### Band gap across crystals that contain hydrogen: progress toward a match

Our aim was to identify, among 8 crystals that contain hydrogen, a crystal with a band gap of 4.5 eV to within 0.1 eV. Each candidate's band gap was calculated in turn with HSE06 in VASP. Below, each candidate appears with its mean atomic mass, which was available from the outset.

| candidate | mean atomic mass (u) |
|---|---|
| NaH (NiAs type) | 12.00 |
| CsH (rock salt) | 66.96 |
| CsH (CsCl type) | 66.96 |
| MgH2 (rutile) | 8.77 |
| H4CN2O (P-42_1m) | 7.51 |
| GeH (P-3m1) | 36.82 |
| CsH (zinc blende) | 66.96 |
| NaH (P6_3/mmc) | 12.00 |

Among crystals that contain hydrogen, a higher mean atomic mass has generally gone together with a smaller band gap in earlier results, so the search was steered accordingly.

Our starting point was CsH (CsCl type), for which the calculation gave 3.6 eV.

With the value below the target, we moved to GeH, whose mean atomic mass of 36.82 u is lower, and found 1.6 eV.

Contrary to the trend we had relied on, GeH moved the result away from the target, which tells us that more than the mean atomic mass is at work. We went on with the search. With the value below the target, we moved to H4CN2O, whose mean atomic mass of 7.51 u is lower, and found 6.6 eV.

With the value above the target, we moved to NaH (NiAs type), whose mean atomic mass of 12.00 u is higher, and found 4.5 eV.

This is the crystal that was sought, so the search ended here after four runs.